# Maximum zone-centre phonon frequency without LO shift across crystals of four elements: search for a target value

This search goes through 13 crystals of four elements, calculating the maximum zone-centre phonon frequency without LO shift of each in turn with SevenNet-0 in SevenNet 0.13.0, until one reaches 547.68 cm⁻¹ within 30.00 cm⁻¹. Each candidate's mean atomic mass is known in advance and listed below.

\begin{tabular}{lrr}
\hline
candidate & structure & mean atomic mass (u) \\
\hline
InCuAuPd & P3m1 & 120.4 \\
ZnCdSiO4 & Imma & 38.6 \\
HfTi2Nb3N6 & C2/m & 53.1 \\
HfTiGe2O6 & Fm-3m & 46.8 \\
AlGa2Sb2As & I-4m2 & 80.8 \\
SnPbB2O6 & R-3 & 44.4 \\
Si2GeSn3Se12 & P1 & 79.6 \\
ZnCd2CuO4 & Pm & 52.2 \\
MnZnNiRh & Pmmm & 70.5 \\
K2Si2Sn2O7 & P-3m1 & 37.2 \\
Ca2SbPSe6 & Fm-3m & 70.7 \\
CaNb2Pb3O9 & P-3m1 & 66.1 \\
TaVCN & R-3m & 64.5 \\
\hline
\end{tabular}

Among crystals of four elements, earlier results show that a higher mean atomic mass mostly goes with a lower maximum zone-centre phonon frequency without LO shift, and the choice follows this. For HfTiGe2O6, the first candidate, the maximum zone-centre phonon frequency without LO shift is 923.52 cm⁻¹. Above target, so the search moves to a higher mean atomic mass: Ca2SbPSe6 at 70.7 u gives 253.47 cm⁻¹. Linear estimate: a mean atomic mass near 60.2 u. The closest remaining candidate is TaVCN at 64.5 u, which yields 535.11 cm⁻¹. That matches the target of 547.68 cm⁻¹, so this is the crystal the search was looking for. Total: three runs.